The question here is at which share of Ti replaced by Ge the density of TiO2 (P6_222) reaches 2.16 g/cm³, within 0.06 g/cm³, and we answer it with PBE calculations in VASP 6.6.1. Keep in mind, though, that runs are possible at 0, 33.3, 66.7 and 100 % and nowhere in between.

Beginning at 100 %, the result is 3.44 g/cm³. The first run lay at the limit of the available settings, and its value is too high. Of the settings left, 33.3 % is taken next. The result is 2.54 g/cm³.

The linear estimate from the last two runs is about 5 %. We take 0 %, as close as we can get, which gives 2.19 g/cm³. That is within the tolerance of the target, so the search stops here.

To keep track of everything, the table below collects every run described above, in the order it was made.

| share replaced (%) | density (g/cm³) |
|---|---|
| 100 | 3.44 |
| 33.3 | 2.54 |
| 0 | 2.19 |